## Screening crystals of space group I-4 by effective hole mass

This search goes through 12 crystals of space group I-4 for an effective hole mass of 1.895 mₑ, within 0.070 mₑ. GLLB-SC calculations in GPAW 26.7.0 treat one candidate at a time. All geometries come from an earlier relaxation with PBE.

From earlier calculations, the band gap is known for every candidate:

```
candidate   band gap (eV)
Ga2CdSe4              2.4
Si9Sn                 1.1
ZnCdBi4S8             2.3
Zr2SiGeO8             6.9
Si9Pb                 0.9
HfSi5N8               5.4
Si9C                  1.4
MgZnCd2Te4            2.0
Li2ZnSnSe4            2.8
MgZnCd2Se4            2.3
Si9Ge                 1.1
Ga2CdTe4              1.8
```

For crystals of space group I-4, earlier results link a larger band gap to a larger effective hole mass in most cases, which helps pick the next candidate.

First: Si9Sn. Result: 0.230 mₑ. That is too low, so the next candidate has a larger band gap: HfSi5N8, at 5.4 eV. It gives 1.868 mₑ. A match. Search finished after two runs.